The question is which of 17 films that contain tin reaches a work function of 3.692 eV, with a tolerance of 0.040 eV. Candidates are calculated individually with PBEsol in GPAW. The following values of the mean nearest-neighbour distance come from earlier calculations on the candidates.

```
candidate	crystal structure	film	mean nearest-neighbour distance (Å)
CuAuSn2(010)	Pnnm	14.6 Å	2.66
In4Au3Sn8(001)	–	10 Å, In at the surface	2.74
Ni2CuSn(100)	Ama2	6.4 Å	2.54
CuAuSn(001)	I4/mmm	6.4 Å	2.72
CoSn(10-10)	P6/mmm	12.1 Å	2.52
SnP(100)	–	12 Å, Sn at the surface	2.59
GaSn2Pb2(100)	P2/c	6.1 Å	2.82
Ag2PdSn(010)	P2_1/m	9.4 Å	2.76
MnRh2Sn(110)	Heusler	8.8 Å	2.62
BaSn5(11-20)	P6/mmm	8.0 Å	3.16
BaAu2Sn2(100)	P4/nmm	7.1 Å	2.91
CoPdSn2(10-10)	P-3m1	6.8 Å	2.53
MgCuSn(110)	half-Heusler	8.7 Å	2.62
AgAu2Sn(10-10)	–	8 Å, Ag at the surface	2.71
Ge3Sn3Br2(10-10)	–	11 Å, H-capped, Br at the surface	2.49
AuPdSn8(010)	C222	17.4 Å	2.77
CuSn(10-10)	NiAs type	14.2 Å	2.56
```

The candidates are films that contain tin. For such films that contain tin, earlier results link a larger mean nearest-neighbour distance with a smaller work function in most cases. The choice relies on this link. The first calculation, for AgAu2Sn(10-10), yields a work function of 4.555 eV. Above target. Next is BaSn5(11-20), chosen for its larger mean nearest-neighbour distance (3.16 Å), with the result 3.730 eV. The result matches the target of 3.692 eV within the tolerance, so this crystal is the one sought.